## Finding the strain along [0001] under uniaxial stress that gives ZnS (R3m) the mean nearest-neighbour distance we want

I searched for the strain along [0001] under uniaxial stress at which the mean nearest-neighbour distance of ZnS (R3m) is 2.330 Å, give or take 0.001 Å, using r2SCAN in VASP. Keep in mind that the calculations can only be done at -1.5, -0.75, 0, +0.75 and +1.5 %.

The first run, at 0 %, gave 2.333 Å. With the current value too high, and given that stretching a crystal usually moves its atoms apart, the sensible next step was -1.5 %. It produced 2.322 Å.

A straight line through the last two runs reaches the target at about -0.41 %. The nearest setting available is -0.75 %, which gave 2.330 Å. This lands close enough to the target of 2.330 Å, and the search ended after three runs.